# Band gap of crystals of three elements: screening for a target value

One candidate at a time, WC calculations in ABINIT 10.8.3 are used to find which of 11 crystals of three elements reaches a band gap of 4.0 eV, to within 0.2 eV. Geometries: relaxed earlier with PBE. The mean atomic mass, already known, is listed for each candidate:

```json
[
  {"candidate": "CaCdF4", "structure": "P4/mmm", "mean atomic mass (u)": 38},
  {"candidate": "Zr2HfC3", "structure": "I4/mmm", "mean atomic mass (u)": 66},
  {"candidate": "ZrTiSi2", "structure": "Pmm2", "mean atomic mass (u)": 49},
  {"candidate": "BaV2C2", "structure": "P4mm", "mean atomic mass (u)": 53},
  {"candidate": "Sc3GaO6", "structure": "R-3", "mean atomic mass (u)": 30},
  {"candidate": "HfTiO4", "structure": "P-4m2", "mean atomic mass (u)": 48},
  {"candidate": "NbGaO4", "structure": "Cmmm", "mean atomic mass (u)": 38},
  {"candidate": "LiNbSe3", "structure": "R3c", "mean atomic mass (u)": 67},
  {"candidate": "TaRu2Sn", "structure": "Heusler", "mean atomic mass (u)": 125},
  {"candidate": "LaTaO4", "structure": "P-4m2", "mean atomic mass (u)": 64},
  {"candidate": "Zr2TaC3", "structure": "I4/mmm", "mean atomic mass (u)": 67}
]
```

In earlier results for crystals of three elements, the band gap is mostly smaller where the mean atomic mass is higher. This was taken as a guide for the search among crystals of three elements.

The search begins with NbGaO4, which gives 1.5 eV. Since the result is too low, Sc3GaO6 follows, its mean atomic mass being lower at 30 u. It gives 4.1 eV. This matches the target within the tolerance, and the search ends with this crystal.